## Matching a wanted band gap among crystals of 5 elements

Which of 9 crystals of 5 elements has a band gap of 3.051 eV, within 0.200 eV? We calculate the band gap of one candidate at a time with r2SCAN in VASP. The atomic positions and cell shapes are relaxed beforehand with PBE.

The following table gives the known mean atomic mass of each candidate.

| candidate | structure | mean atomic mass (u) |
|---|---|---|
| LiLaHf3PbO9 | P3m1 | 68.8 |
| Ti2TaMoCN3 | P3m1 | 53.3 |
| LaScAlBiO6 | R3 | 51.6 |
| SrCaLi8B4O12 | P2/m | 16.1 |
| Ag2As2TeSe2S3 | Cm | 74.7 |
| Hf2TaNbC2N2 | R3m | 85.4 |
| K4AgAuBiSb | Cm | 99.0 |
| Ga4In4TeSe6S | Amm2 | 85.7 |
| Na2LiC3N3O3 | Cm | 14.9 |

Among crystals of 5 elements, a higher mean atomic mass mostly goes with a smaller band gap, according to earlier results. The search uses this to pick its next candidate. For Ga4In4TeSe6S, the first candidate, the calculation returns 0.000 eV. That is too low, so we pick a crystal with a lower mean atomic mass: LaScAlBiO6, with 51.6 u. It gives 2.788 eV. To raise the value, we try SrCaLi8B4O12, with a mean atomic mass of 16.1 u, which is lower. It returns 5.152 eV. For a crystal that meets the target of 3.051 eV, the results and the search rule call for a mean atomic mass from 16.1 u to 51.6 u. That is where the search stops, because no untried candidate falls in the range. The closest value so far, 2.788 eV, belongs to LaScAlBiO6.